For Cd3HgTe4 (P-43m), the pressure is sought that gives a volume per atom of 31.79 Å³ to within 0.20 Å³. Each setting is evaluated with PET-OMAD-S in UPET. Calculations are available only at 0, 2, 4 and 8 GPa, so the question can be answered only for these settings.

The first run, at 0 GPa, gives 34.35 Å³. As the result is too high and pressure lowers the volume per atom, the search moves to 2 GPa. That run gives 32.86 Å³.

According to a linear estimate from the last two runs, the target lies at about 3.4 GPa. A run at the nearest available setting, 4 GPa, gives 31.67 Å³. With 31.67 Å³ at 4 GPa, the target of 31.79 Å³ is met, and three runs were needed.

A complete record of the runs, in the order they were made, is given below.

<table>
<tr><th>pressure (GPa)</th><th>volume per atom (Å³)</th></tr>
<tr><td>0</td><td>34.35</td></tr>
<tr><td>2</td><td>32.86</td></tr>
<tr><td>4</td><td>31.67</td></tr>
</table>